# Finding a target phonon-limited resistivity at 300 K among crystals that contain oxygen

Among 9 crystals that contain oxygen, the task is to find one with a phonon-limited resistivity at 300 K of 13.47 μΩ cm, within 3.00 μΩ cm. Candidates were run with r2SCAN in the unnamed code, one by one.

Previous calculations already provide the Fermi velocity for all candidates. They are collected in the table.

| candidate | mean Fermi velocity (×10⁵ m/s) |
|---|---|
| HfTiCO (P4/mmm) | 6.4 |
| NbVCO (P3m1) | 3.4 |
| CaCuO2 (P4/mmm) | 6.8 |
| Sc2AsO (R-3m) | 4.6 |
| SrCuO2 (P4/mmm) | 6.9 |
| PdIrO2 (R-3m) | 4.2 |
| SrAgO2 (P4/mmm) | 8.4 |
| HfMoCO (P3m1) | 2.3 |
| CuO (P4_2/mmc) | 3.0 |

Earlier data on crystals that contain oxygen point the way here. Those with a higher Fermi velocity mostly show a lower phonon-limited resistivity at 300 K.

A first calculation for PdIrO2 yields a phonon-limited resistivity at 300 K of 22.80 μΩ cm.

Too high, so we looked for a higher Fermi velocity. The choice is Sc2AsO, whose Fermi velocity is 4.6 ×10⁵ m/s, and the result is 91.01 μΩ cm.

Here Sc2AsO moved the result away from the target, against expectation from the rule of thumb. The Fermi velocity alone does not settle it, and we go on. Since the value is too high, the next candidate should have a higher Fermi velocity. That is SrAgO2, at 8.4 ×10⁵ m/s, and it yields 14.65 μΩ cm.

This crystal meets the target of 13.47 μΩ cm and is the one we wanted. The search took three runs.